### Finding the share of Co replaced by Ni at which MnAlCo2 (Heusler) reaches a target maximum atomic spin moment

Calculations with PBEsol in VASP are used to locate the share of Co replaced by Ni at which MnAlCo2 (Heusler) has a maximum atomic spin moment of 2.640 μB, within 0.020 μB. Calculations are available only at 0, 6.25, 12.5 and 25 %.

The first run, at 25 %, gives 2.854 μB.

A value that is too high at the extreme setting of the range leaves only one direction open. The search continued with 12.5 % and obtained 2.712 μB.

A straight line through the last two runs reaches the target at about 6.2 %. The nearest available setting is 6.25 %, which gives 2.683 μB.

Moving further in the same direction, to 0 %, gives 2.605 μB.

The search ends without a suitable setting. The target 2.640 μB lies between the results for the neighbouring settings 0 % and 6.25 %, but neither falls within the tolerance. The closest is 0 %, with 2.605 μB, and a straight line between the two results reaches the target at about 2.8 %.